The surface energy of films with (11-20) faces and the choice of one crystal to match a target

The exercise asked which of 12 films with (11-20) faces had a surface energy of 1.887 J/m², within 0.070 J/m². The surface energy was calculated with PBE in the unnamed code, one candidate at a time. The table below lists the mean nearest-neighbour distance of each candidate, taken from earlier calculations.

| candidate | crystal structure | film | mean nearest-neighbour distance (Å) |
|---|---|---|---|
| Si5Pb3(11-20) | R3m | 10.7 Å | 2.527 |
| CuInS2(11-20) | P6_3/mmc | 7.9 Å | 2.254 |
| In2SbP(11-20) | R-3m | 6.0 Å | 2.750 |
| Al2O3(11-20) | R-3c | 7.2 Å | 1.832 |
| Sb(11-20) | R-3m | 6.6 Å | 2.801 |
| InBi(11-20) | NiAs type | 8.7 Å | 3.153 |
| Mg3ZnO4(11-20) | R-3m | 6.0 Å | 2.006 |
| ScInCdO4(11-20) | R3m | 5.2 Å | 2.057 |
| In2CO(11-20) | R3m | 9.2 Å | 2.161 |
| Zn3CdSe2S2(11-20) | P3m1 | 6.0 Å | 2.382 |
| AlGa2As2P(11-20) | P3m1 | 6.0 Å | 2.416 |
| CdPbTe2(11-20) | R-3m | 6.7 Å | 2.938 |

Among films with (11-20) faces, earlier results showed that the surface energy was mostly lower where the mean nearest-neighbour distance was larger. The search followed this trend.

The search started with Si5Pb3(11-20). Its surface energy was 0.582 J/m². Since the value was below the target, the search moved to a smaller mean nearest-neighbour distance with Mg3ZnO4(11-20), at 2.006 Å, which gave 1.845 J/m². The value was close enough to 1.887 J/m², and the search stopped with this crystal.